In this example, runs with PBE+D3(BJ) in Quantum ESPRESSO 7.5 are made at different settings of pressure until the band gap of AlBN2 (P-3m1) lies within 0.02 eV of 1.80 eV. The admissible settings are 0, 0.5, 1 and 2 GPa, and no values between them are computed.

We begin at 1 GPa, which yields 1.94 eV.

The value is too high. To learn which way it moves, a second run is made at 0.5 GPa, and the result is 2.02 eV.

A straight line through the last two points puts the target near 1.87 GPa. We run at 2 GPa, the nearest available setting, and obtain 1.80 eV.

This is within the tolerance, so the search ends.